# The volume per atom of InBO3 (R-3c) as a function of strain along [1-100] under uniaxial stress

To pin down the strain along [1-100] under uniaxial stress at which InBO3 (R-3c) had a volume per atom of 10.416 Å³, within 0.006 Å³, a series of PBEsol runs was made in Quantum ESPRESSO 7.5. Only a fixed set of settings was available for the simulations: -2, -1, 0, +1 and +2 %.

The first run, at −2 %, gave 10.391 Å³. The value so far was too low. Since stretching a crystal usually gives it more volume, the next run used −1 %, which gave 10.419 Å³. This matched 10.416 Å³ closely enough, and the search was complete. Between the runs, the precise target of 10.416 Å³ corresponded to roughly −1.11 %.